# Tuning the mean nearest-neighbour distance of Al2GaAs2P (Cm) by biaxial strain in the (001) plane

The question is: what biaxial strain in the (001) plane brings the mean nearest-neighbour distance of Al2GaAs2P (Cm) to 2.3764 Å, to within 0.0010 Å? The calculations use GFN1-xTB in tblite. Only the following settings can be used in a run: -2.25, -1.5, -0.75 and 0 %.

Starting at 0 %, the calculation gives 2.3972 Å. The next run uses -0.75 % and gives 2.3901 Å. This choice follows from two facts: the value so far is too high, and stretching a crystal usually moves its atoms apart. A linear estimate from the last two runs puts the target near -2.20 %. We use the closest available setting, -2.25 %. It gives 2.3762 Å. This result is within the tolerance, and the search ends after three runs.